The aim is to find, among 12 crystals that contain zinc, a crystal whose maximum zone-centre phonon frequency without LO shift is 212.4 cm⁻¹ to within 20.0 cm⁻¹. The maximum zone-centre phonon frequency without LO shift was computed with LDA in VASP, one candidate at a time.

From earlier calculations, the volume per atom of each candidate is known. We list these values here.

| candidate | structure | volume per atom (Å³) |
|---|---|---|
| ZnCdHgSe3 | Imm2 | 25.6 |
| MgZn2O3 | P3m1 | 11.4 |
| Zn2AsBr | P3m1 | 23.7 |
| ZnCdHgS3 | Imm2 | 22.4 |
| ZnCdHgTe3 | Imm2 | 31.2 |
| NaZn2In2 | I4/mmm | 20.8 |
| Sc2ZnO4 | spinel | 11.4 |
| MgZnO2 | P-4m2 | 11.5 |
| MgZnSe2 | R3m | 23.5 |
| ZnHg3Te4 | P-4m2 | 31.9 |
| ZnCdSb3I | Cc | 29.5 |
| ZnS | P6_3mc | 18.7 |

The choice is guided by earlier results for crystals that contain zinc: those with a larger volume per atom mostly have a lower maximum zone-centre phonon frequency without LO shift.

For the first candidate, MgZn2O3, the calculation yields a maximum zone-centre phonon frequency without LO shift of 604.6 cm⁻¹.

This is above the target, so we turned to ZnCdSb3I, whose volume per atom of 29.5 Å³ is larger. Its result is 204.7 cm⁻¹.

That matches the target of 212.4 cm⁻¹, so this is the crystal sought, found after two runs.